We look for the biaxial strain in the (11-20) plane that brings the volume per atom of Al2Ga2InN5 (R3m) to 11.677 Å³, within 0.020 Å³, using r2SCAN calculations in VASP 6.6.1. Each candidate setting must come from this list: -2.4, -1.6, -0.8 and 0 %.

The first run, at 0 %, gives 11.813 Å³.

The current value is too high. It is known that stretching a crystal usually gives it more volume, so the search shifts to −0.8 % and finds 11.684 Å³. That meets the target of 11.677 Å³ within the tolerance, so no further runs are needed.